To find the biaxial strain in the (001) plane for which the volume per atom of ZrHfN2 (Pmmn) is 11.94 Å³ (within 0.03 Å³), I ran a series of PBEsol calculations in Quantum ESPRESSO. Only -2, -1, 0, +1 and +2 % can be used as settings.

At 0 %, the first calculation yields 11.59 Å³. I found the value to be too low. As stretching a crystal usually gives it more volume, the next setting to try was +1 %, and it gave 11.76 Å³. Drawing a straight line through the two most recent results puts the target at roughly +2.1 %. The nearest setting I can use is +2 %. It gives 11.93 Å³. This falls within the tolerance, which ends the search after three runs.

I summarize every run from this section in the following table, in the order in which it was made.

| strain (%) | volume per atom (Å³) |
|---|---|
| 0 | 11.59 |
| 1 | 11.76 |
| 2 | 11.93 |